Tuning the minimum direct gap of AlN (zinc blende) by biaxial strain in the (111) plane

The aim is to find the biaxial strain in the (111) plane at which the minimum direct gap of AlN (zinc blende) reaches 6.261 eV, within 0.020 eV. This is determined by a series of GLLB-SC calculations in GPAW 26.7.0. The geometries were taken from an earlier relaxation with PBE. Within this study, a crystal can be evaluated at -2, -1, 0, +1 and +2 % only.

The first run, at 0 %, gives 6.189 eV.

This is below the target, and a single run does not show in which direction to move. A second run is therefore made at +2 %, giving 5.672 eV.

Since the last change led away from the target, -1 %, on the other side, is tried next and gives 6.263 eV.

This value satisfies the tolerance, and the search therefore ends.